## Dependence of the density of TiSi2 (Fddd) on share of Ti replaced by Ta

The share of Ti replaced by Ta required for the density of TiSi2 (Fddd) to reach 5.42 g/cm³, within a tolerance of 0.20 g/cm³, is located by a series of PBEsol runs in the unnamed code. The accessible settings were limited to 0, 25, 50, 75 and 100 %, and no intermediate values were considered.

A value of 7.96 g/cm³ results from the initial calculation at 75 %. Since the value is too high and its dependence on the setting is not yet known, a run at 100 % is added, giving 9.13 g/cm³.

Linear estimation based on the last two runs gives a setting of about 21 %. The run at 25 %, the closest available, results in 5.47 g/cm³. The tolerance is therefore satisfied, and the search was completed after three runs.